Question: which of 11 single layers has an effective electron mass of 1.32 mₑ, within 0.05 mₑ? The effective electron mass is calculated for one candidate at a time, with GLLB-SC in GPAW. Relaxation of the structures was done separately, with rev-vdW-DF2, before the runs listed here.

Listed here: band gap for every candidate, taken from earlier calculations.

\begin{tabular}{lr}
\hline
candidate & band gap (eV) \\
\hline
MoSe2 & 2.078 \\
PdSeO3 & 2.203 \\
MoO3 & 3.245 \\
GeSiO3 & 7.177 \\
In2BrCl & 4.050 \\
GeSnBi4Te8 & 1.254 \\
Sn2BiSb3Te8 & 1.137 \\
BAs & 1.385 \\
Si3H & 1.508 \\
BiIO & 3.081 \\
ZnSnS2 & 2.971 \\
\hline
\end{tabular}

For single layers, earlier results link a larger band gap with a larger effective electron mass in most cases. Candidates are picked with this in mind.

1. Starting with MoO3, the effective electron mass comes out at 0.67 mₑ.
2. The result lies below the target. The next candidate therefore has a larger band gap: In2BrCl, at 4.050 eV, which gives 0.36 mₑ.
3. For In2BrCl the value went the wrong way. The band gap alone does not decide the outcome. To bring the value up, GeSiO3 is chosen (band gap 7.177 eV, larger). Result: 1.29 mₑ.

This is the crystal that was looked for, so the search stops here.